### Crystals of space group P4_2/mnm selected by their formation energy

One by one, 13 crystals of space group P4_2/mnm are calculated with PBEsol in VASP, with the goal of finding a formation energy of −2.686 eV/atom within 0.100 eV/atom.

For every candidate, the mean atomic mass is known in advance and is given in the following table.

| candidate | mean atomic mass (u) |
|---|---|
| Li2CrF6 | 19.98 |
| CoSb2O6 | 44.27 |
| Na3AgO3 | 32.12 |
| Ta2PtO6 | 72.55 |
| HgS | 116.33 |
| CoP2O6 | 24.10 |
| HfNi4As2 | 80.44 |
| ZnO | 40.69 |
| MnO2 | 28.98 |
| Nb2MnO6 | 37.42 |
| LuPt4P2 | 145.32 |
| Tl3Co | 168.02 |
| Li2MoF6 | 24.87 |

For crystals of space group P4_2/mnm, earlier results indicate that the formation energy is mostly higher where the mean atomic mass is higher. This relation helps in choosing which candidate to try.

For MnO2, the first candidate, the calculated formation energy is −1.737 eV/atom.

Since the value is too high, we move to a crystal with a lower mean atomic mass, namely Li2CrF6 at 19.98 u. Its result is −2.732 eV/atom.

At −2.732 eV/atom, Li2CrF6 satisfies the target, so the search stops here.